# Finding the biaxial strain in the (0001) plane that gives InGeTe3 (P-31m) a chosen density

For InGeTe3 (P-31m), the density should reach 5.97 g/cm³, within 0.01 g/cm³. The biaxial strain in the (0001) plane needed is found with rev-vdW-DF2 in VASP 6.6.1. Calculations are available only at -0.5, 0, +0.5 and +1 %.

At +1 %, the first run gives 5.87 g/cm³. The value so far is too low. Since stretching a crystal usually lowers its density, the next setting is +0.5 %, which gives 5.90 g/cm³. A straight line through the last two runs reaches the target at about -0.67 %. The nearest available setting, -0.5 %, gives 5.97 g/cm³. This meets the target: at -0.5 % the value is 5.97 g/cm³, found after three runs.